At which biaxial strain in the (001) plane does the volume per atom of Ba3Ti2SnO9 (Cmmm) reach 13.979 Å³, within 0.040 Å³? I answer this with PBE calculations in VASP. You can choose among -2, -1, 0, +1 and +2 %, since these are the settings at which runs can be done.

I start at 0 % and get 13.636 Å³. The current result is too low. I use the fact that stretching a crystal usually gives it more volume to choose the side, and run +2 %. The result is 13.997 Å³. This meets the target of 13.979 Å³ within the tolerance, and the search stops.